The question here is which of 11 crystals that contain cadmium has an effective hole mass of 0.589 mₑ, within 0.040 mₑ. The effective hole mass is calculated with MS2 in VASP 6.6.1, one candidate at a time. The table below lists the band gap of each candidate, taken from earlier calculations.

| candidate | structure | band gap (eV) |
|---|---|---|
| Mg2CdHgSeS3 | Amm2 | 1.49 |
| MgCdTeSe | Pmm2 | 1.56 |
| CdF2 | fluorite | 3.29 |
| CdPbSe2 | P-4m2 | 0.96 |
| GaInCdO4 | R3m | 0.86 |
| Rb2CdI4 | I4/mmm | 1.92 |
| Cd4TeSeS2 | Cm | 0.78 |
| Rb2CdCl4 | I4/mmm | 3.69 |
| CdHgS2 | P-4m2 | 0.52 |
| Cd4Te2SeS | P3m1 | 0.46 |
| ZnCdTe2 | P-4m2 | 1.17 |

Since earlier results for crystals that contain cadmium show that a larger band gap mostly goes with a larger effective hole mass, this trend serves as a guide in the search.

Starting with MgCdTeSe, we obtain 0.349 mₑ. The result is too low. Following the rule of thumb, we pick Rb2CdI4, which has a larger band gap of 1.92 eV, and obtain 0.572 mₑ. This is the crystal that was sought, so the search ends here.